The aim here is to find the share of Ga replaced by Al at which Ga2PN (Cm) has a lattice parameter c of 6.051 Å, within 0.002 Å, using HSE06 calculations in VASP. Runs are possible at 0, 37.5, 62.5, 87.5 and 100 % and at no other setting.

Starting at 100 % gives a value of 6.047 Å.

With the first run at the limit of the range giving too low a value, the remaining settings all lie on one side of it. Of these, 62.5 % is taken next. The result is 6.075 Å.

The runs at 62.5 % and 100 % fall on either side of the target. A run at 87.5 %, which lies between them, yields 6.057 Å.

As the neighbouring settings 87.5 % and 100 % bracket 6.051 Å but both miss the tolerance, the search closes without a result. The nearest value is 6.047 Å, obtained at 100 %, and a straight line between the two results meets the target at approximately 95 %.